## Search over biaxial strain in its plane for a chosen maximum zone-centre phonon frequency without LO shift in InBiPBr (single layer)

Aim: find the biaxial strain in its plane at which InBiPBr (single layer) has a maximum zone-centre phonon frequency without LO shift of 253.0 cm⁻¹, within 0.4 cm⁻¹. Calculations with LDA in CP2K. The calculations can be done at 0, +1, +2 and +4 % and at no other settings.

Initial setting 0 %. Result: 256.6 cm⁻¹.

The starting setting was the end of the available range, and its value was too high. The search can move in one direction only. Next: +2 %, giving 253.1 cm⁻¹.

That meets the target 253.0 cm⁻¹ within tolerance. Search stopped after two runs.